**The biaxial strain in the (0001) plane needed for a given mean nearest-neighbour distance of NbWMo2Se8 (P3m1)**

For NbWMo2Se8 (P3m1), the question is which biaxial strain in the (0001) plane gives a mean nearest-neighbour distance of 2.5285 Å, with a tolerance of 0.0009 Å. The runs use PBE+D3(BJ) in VASP. Calculations are available only at -3, -2, -1 and 0 %.

The calculation at -2 %, the first in the series, gives 2.5340 Å.

So far the value is too high. It is known that stretching a crystal usually moves its atoms apart, and this points to -3 % as the next setting. The calculation there gives 2.5288 Å. Since the value is now within the tolerance, no further runs are needed. The search took two runs in all.